At which pressure does the volume per atom of BN (zinc blende) reach 5.84 Å³, within 0.01 Å³? We answer this with SevenNet-l3i5 calculations in SevenNet. We can only run the calculations at 0, 1.5, 3 and 6 GPa.

The first run, at 0 GPa, gives 5.92 Å³. Our value is too high, and pressure lowers the volume per atom. The search therefore moves to 3 GPa, where we get 5.88 Å³. Following a straight line through the two latest results, the target should lie near 6.0 GPa. The run at 6 GPa, the nearest setting, gives 5.84 Å³. The value lies within the tolerance of the target, so no further runs are needed.